## Adjustment of biaxial strain in the (0001) plane to obtain a prescribed volume per atom for Ca2P (R-3m)

This section describes a search for the biaxial strain in the (0001) plane that brings the volume per atom of Ca2P (R-3m) to 32.036 Å³, with a tolerance of 0.030 Å³. All runs use LDA in CP2K. Runs are possible at the following settings only: -1.5, -1, -0.5 and 0 %.

A first calculation at 0 % yields 32.465 Å³.

So far the result is too high. It is known that stretching a crystal usually gives it more volume. The search is therefore moved to -1 %, and 32.047 Å³ is obtained.

The search therefore ends, the target of 32.036 Å³ having been reached within the tolerance after two runs.